### How the biaxial strain in the (010) plane sets the volume per atom of TiTaAl6 (Cmmm)

Suppose we need the volume per atom of TiTaAl6 (Cmmm) to be 15.973 Å³, to within 0.070 Å³. At which biaxial strain in the (010) plane does that happen? Calculations with r2SCAN in VASP can tell us. Keep in mind that runs can only be done at the following settings: -3, -1.5, 0, +1.5 and +3 %.

The first calculation, at 0 %, gives 15.632 Å³.

So far the value is too low. Since stretching a crystal usually gives it more volume, the next setting should lie on the side this points to, so we try +1.5 %. It gives 16.004 Å³.

This result is close enough to the target of 15.973 Å³, and the search stops here after two runs.

To hit 15.973 Å³ exactly, interpolation between the runs points to a setting of about +1.37 %.